The task was to find the strain along [001] under uniaxial stress that brought the transverse strain of SnO2 (I4/m) to 0.40 %, within 0.04 %. Each run was a rigid-ion Morse calculation done in LAMMPS. We could only run calculations at -1.6, -0.8, +0.8 and +1.6 %, so we limited the search to these settings.

At +1.6 %, the first calculation gave -0.40 %. At this point the value was too low. We knew that a crystal that is stretched in one direction usually shrinks across it, so we chose +0.8 % as the next setting, on the side that this pointed to. It gave -0.20 %. From the last two points, a straight line gave about -1.60 % for the target. The nearest available setting was -1.6 %. It gave 0.41 %. This met the target of 0.40 % within the tolerance, so we stopped.